This search goes through 8 crystals that contain europium looking for a maximum atomic spin moment of 6.41 μB (tolerance 0.01 μB). Each candidate is calculated on its own, using LDA in the unnamed plane-wave code. Below is the volume per atom per candidate, as found in earlier calculations.

| candidate | volume per atom (Å³) |
|---|---|
| SrEuTi2O6 (I-42m) | 11.303 |
| SrEuCuO4 (I4mm) | 11.935 |
| BaEuTi2O6 (I-42m) | 11.731 |
| EuMg2Cu9 (P6_3/mmc) | 13.679 |
| CaEuTi2O6 (I-42m) | 10.959 |
| EuTiO3 (I4/mcm) | 11.210 |
| EuRu4P12 (Im-3) | 14.897 |
| EuTi2PbO6 (I-42m) | 11.467 |

In earlier results for crystals that contain europium, those with a larger volume per atom mostly showed a larger maximum atomic spin moment. So we lean on the volume per atom when choosing. Run 1 is EuTi2PbO6, and the maximum atomic spin moment comes out as 6.45 μB. The last result is above the target, so the search moves to a smaller volume per atom. EuTiO3, with 11.210 Å³, gives 6.45 μB. Since the value exceeds the target, the next candidate is CaEuTi2O6, whose volume per atom is smaller at 10.959 Å³. Its result is 6.41 μB. So this crystal is the one the search was after. Done after three runs.